The band gap of 8 crystals that contain gallium is calculated one candidate at a time, with LDA in SIESTA 5.4.2, until one reaches 1.77 eV within 0.07 eV. The crystal structures had been relaxed with PBE before these calculations.

The following table gives the known mean atomic mass of each candidate.

| candidate | structure | mean atomic mass (u) |
|---|---|---|
| AlGaBiP | Ima2 | 84 |
| Mg2ScGa3O8 | Cm | 31 |
| NbGaGeC | R3m | 62 |
| AlGa2P3 | P3m1 | 43 |
| Y2GaN3 | P3m1 | 48 |
| Al2Ga2Sb3As | Fmm2 | 79 |
| Al2Ga3In3P8 | P3m1 | 53 |
| Al2GaAs2P | Imm2 | 51 |

Earlier results for crystals that contain gallium show that a higher mean atomic mass mostly goes with a smaller band gap. This guides the choice of candidates. The first candidate is AlGaBiP, with a band gap of 0.00 eV. The value lies below the target, so Y2GaN3 is chosen for its lower mean atomic mass, 48 u. It yields 0.54 eV. The value falls short of the target, so the next candidate has a lower mean atomic mass. Mg2ScGa3O8, at 31 u, gives 2.39 eV. The last two results, joined by a straight line, suggest a mean atomic mass of about 37 u. The nearest candidate still available is AlGa2P3 at 43 u. It gives 1.51 eV. The search found no match. By the results and the search rule, the wanted crystal should have a mean atomic mass from 31 u to 43 u, and no untried candidate lies in that range. The closest result was 1.51 eV, for AlGa2P3.